This search asks which of 12 crystals that contain silicon reaches an electronic permittivity of 5.58, within 0.10. We use LDA in the unnamed code and calculate one candidate at a time.

For each candidate, the minimum direct gap is known from previous calculations. These values are collected here.

| candidate | structure | minimum direct gap (eV) |
|---|---|---|
| Si5GeN8 | I-4 | 3.883 |
| ZrSi5N8 | I-4 | 3.364 |
| SiO2 | P3_121 | 6.112 |
| CaSiF6 | Fm-3m | 7.438 |
| SiS2 | I-42d | 2.710 |
| SiSn3C4 | P-43m | 1.805 |
| SiO2 | rutile | 5.808 |
| HfSi5N8 | I-4 | 3.469 |
| SiGeO4 | Cmmm | 3.414 |
| TiSi5N8 | I-4 | 2.727 |
| Li2SiO3 | Cmc2_1 | 5.749 |
| Si3Ge3N8 | Imm2 | 2.143 |

Our choice was guided by earlier results for crystals that contain silicon, which show that those with a larger minimum direct gap mostly have a lower electronic permittivity. First we calculate SiO2 (P3_121), which gives 2.54. This is too low, so we next take a crystal with a smaller minimum direct gap: ZrSi5N8, whose minimum direct gap is 3.364 eV. It gives 5.43. That lies below the target, so we move to TiSi5N8, which has a smaller minimum direct gap of 2.727 eV. The calculation gives 5.52. With this result the crystal meets the requirement, and the search stops.